Screening crystals of space group P6_3/mmc for a target volume per atom

One by one, 14 crystals of space group P6_3/mmc can be calculated with PBEsol in the unnamed plane-wave code. The question is which of them has a volume per atom of 13.582 Å³, within 0.300 Å³. The mean atomic mass of every candidate is already known and listed below.

```
candidate	mean atomic mass (u)
Al3SiC2	22.18
HfNb2C	94.08
SrIn2	105.75
ZrIr3	166.97
Nb2AlC	56.20
Nb2Al3Ni	54.24
LiO	11.47
Al11InO17	23.57
Al3Pt	69.01
InCu3	76.36
Nb4SiC3	54.47
Al3Au	69.48
Hf2Al3C4	54.00
Cu3Ge	65.82
```

Within crystals of space group P6_3/mmc, earlier results link a higher mean atomic mass to a larger volume per atom in most cases. That link steers the choice. For Cu3Ge, the first candidate, the result is 12.223 Å³. The result is too low. Aiming higher, we pick a candidate with a higher mean atomic mass, namely InCu3 with 76.36 u, and obtain 13.622 Å³. This crystal meets the target, and the search stops here.